### Finding the share of Cu replaced by Ag that gives Cu2HgSnTe4 (Fmm2) a target volume per atom

We search for the share of Cu replaced by Ag that brings the volume per atom of Cu2HgSnTe4 (Fmm2) to 31.329 Å³ ± 0.200 Å³. All runs use PET-MAD-S 1.6 in UPET 0.3.1. Only the settings 0, 25, 50, 75 and 100 % can be used.

The first run, at 100 %, gives 34.096 Å³. The search started at an end of the range. That result is too high. The remaining settings all lie on one side. We run 75 % next and obtain 33.109 Å³.

Drawing a straight line through the last two results gives about 30 %. At 25 %, the nearest setting, the result is 31.285 Å³. This value is within the tolerance of the target. The search took three runs in total.